# Finding the biaxial strain in the (100) plane that sets the strain normal to the plane of Te4Se5 (P1)

This search looks for the biaxial strain in the (100) plane at which Te4Se5 (P1) has a strain normal to the plane of 0.93 %, within 0.20 %. Each run uses PBEsol in VASP. Runs are available only at -1.5, -0.75, +0.75 and +1.5 %.

Run one is at +0.75 % and gives −0.74 %. So far the result is too low. Because a crystal that is stretched in a plane usually gets thinner across it, the search moved to −0.75 %. That run gave 0.80 %. This value lies close enough to the target of 0.93 %. The search is complete.